At what pressure does the density of LiZnB2 (P-6m2) reach 3.940 g/cm³, within 0.010 g/cm³? Calculations with PBE in GPAW are used to answer this. Runs can be performed only at 0, 2, 4 and 6 GPa.

The search begins at 0 GPa, which gives 3.731 g/cm³.

The value so far is too low. Since pressure raises the density, the next setting is 2 GPa, which gives 3.805 g/cm³.

From the last two runs, a linear estimate puts the target at about 5.6 GPa. At 6 GPa, the nearest setting to this, the result is 3.942 g/cm³.

That result lies within the tolerance, and the search is complete.